## Screening crystals of space group P2_1/m for a given maximum zone-centre phonon frequency without LO shift

Among 13 crystals of space group P2_1/m, I searched for one whose maximum zone-centre phonon frequency without LO shift equals 1513 cm⁻¹ to within 50 cm⁻¹, using r2SCAN calculations in the unnamed code, one candidate at a time.

The table below gives the mean nearest-neighbour distance of every candidate, taken from earlier calculations.

\begin{tabular}{lr}
\hline
candidate & mean nearest-neighbour distance (Å) \\
\hline
SiSn2C & 2.07 \\
La2Si2O7 & 1.76 \\
SiGeSn2 & 2.51 \\
Sc2Si2O7 & 1.69 \\
Y2Si2O7 & 1.72 \\
NaHO & 1.40 \\
Si3Ge & 2.37 \\
PdPtSi2 & 2.42 \\
BaTiO3 & 1.98 \\
SrTiO3 & 1.95 \\
TiSnO3 & 1.89 \\
Si3C & 2.02 \\
TiW & 2.71 \\
\hline
\end{tabular}

In earlier results for crystals of space group P2_1/m, the ones whose mean nearest-neighbour distance is larger mostly have a maximum zone-centre phonon frequency without LO shift that is lower. This trend, which I apply only within crystals of space group P2_1/m, guided the choice.

Starting with Si3Ge, I obtain 504 cm⁻¹. Since the result falls short of the target, the next candidate has a smaller mean nearest-neighbour distance. I took SrTiO3 (1.95 Å) and obtained 842 cm⁻¹. Because this is too low, I picked Sc2Si2O7 next, with a smaller mean nearest-neighbour distance (1.69 Å). The calculation yields 1066 cm⁻¹. The value is below the target. Moving to a smaller mean nearest-neighbour distance, I calculated NaHO, whose mean nearest-neighbour distance is 1.40 Å, and found 3806 cm⁻¹. Based on the results so far and the rule that guided the search, the crystal I was looking for should have a mean nearest-neighbour distance between 1.40 Å and 1.69 Å. None of the candidates I had not yet tried falls in that range, so I ended the search after four runs. The closest result was that of Sc2Si2O7, with 1066 cm⁻¹.